The task: find one of 12 crystals that contain calcium whose formation energy is -2.0760 eV/atom, within 0.1000 eV/atom. We calculate candidates one by one with LDA in VASP. We already know the volume per atom of every candidate from earlier calculations. Here they are.

| candidate | structure | volume per atom (Å³) |
|---|---|---|
| BaCaSn2O6 | Pm | 13.36 |
| Ca3Tl2Cd | P-3m1 | 26.06 |
| Ca2Pt3O8 | R-3m | 12.79 |
| Ca2ScTaO6 | Fm-3m | 12.46 |
| CaMn2BiSb | P3m1 | 23.40 |
| SrCaTe2 | R-3m | 32.48 |
| CaLa2HfO6 | P2_1/c | 13.82 |
| CaNbO3 | cubic perovskite | 12.65 |
| BaCaPb2O6 | P4/mmm | 14.85 |
| BaCaHf2O6 | Fm-3m | 13.58 |
| CaVPbO4 | I4mm | 12.19 |
| SrCaPb2O6 | Imm2 | 14.01 |

We draw on earlier results for crystals that contain calcium. In these, a larger volume per atom mostly means a higher formation energy. That steers the choice. The first candidate is SrCaTe2. Its formation energy comes out as -1.7361 eV/atom. We need a lower value, so we move to a smaller volume per atom. Ca3Tl2Cd has 26.06 Å³ and gives -0.5250 eV/atom. Against expectation, Ca3Tl2Cd takes us further from the target. Other factors besides the volume per atom matter. We keep searching. We need a lower value, so we move to a smaller volume per atom. BaCaPb2O6 has 14.85 Å³ and gives -1.9249 eV/atom. Fit a straight line to the last two results. The target sits at a volume per atom of about 13.64 Å³. BaCaHf2O6, with 13.58 Å³, is the best match left and yields -3.7083 eV/atom. A straight line through the two latest results points to a volume per atom near 14.74 Å³. The remaining candidate closest to this is SrCaPb2O6 (14.01 Å³). The calculation yields -2.0926 eV/atom. This crystal meets the target. No further calculation is needed.